At which biaxial strain in the (0001) plane does the volume per atom of AlGa2P3 (P3m1) reach 20.0 Å³, within 0.1 Å³? We answer this with PBEsol calculations in VASP 6.6.1. Only the settings -1, 0, +1 and +2 % are available, so the search is limited to these values.

The first run, at 0 %, gives 20.2 Å³. Our value is too high, and stretching a crystal usually gives it more volume. The search therefore moves to -1 %, where we get 19.9 Å³. That result is close enough to the target of 20.0 Å³, and we stop after two runs. If exactly 20.0 Å³ were needed, interpolation between the runs points to about -0.67 %.